The aim was to find the biaxial strain in the (001) plane at which the density of WMoSi3Ge (P4mm) reached 8.41 g/cm³, within 0.02 g/cm³. Each run was a PBE calculation in GPAW. The settings open to the runs were limited to 0, +1.2, +2.4 and +3.6 %.

At +3.6 %, the first result was 8.09 g/cm³. The value so far was too low. Since stretching a crystal usually lowers its density, the next run used +1.2 %, which gave 8.42 g/cm³. That value was close enough to 8.41 g/cm³, and the search stopped there, having taken two runs. Between the runs, interpolation gave about +1.27 % as the setting for exactly 8.41 g/cm³.